The question here is at which biaxial strain in the (001) plane the density of MgZn5O6 (Cm) comes to 5.357 g/cm³, to within 0.005 g/cm³. Calculations with rigid-ion Morse in LAMMPS 22 Jul 2025 are used to find it. The settings open to us are limited to -2.25, -1.5, -0.75 and 0 %, so only these can be considered.

Our starting point is -2.25 %. There the result is 5.397 g/cm³. We know that stretching a crystal usually lowers its density. With the current value too high, this points to -0.75 % as the next setting, and the run there gives 5.322 g/cm³. Fitting a straight line to the last two points, we expect the target at roughly -1.45 %. The closest available choice, -1.5 %, yields 5.358 g/cm³. The result is within the tolerance of the target value, so no further runs are needed. In total the search took three runs.

Let us collect the runs from this section in one table, keeping the order in which they were done.

<table>
<tr><th>strain (%)</th><th>density (g/cm³)</th></tr>
<tr><td>-2.25</td><td>5.397</td></tr>
<tr><td>-0.75</td><td>5.322</td></tr>
<tr><td>-1.5</td><td>5.358</td></tr>
</table>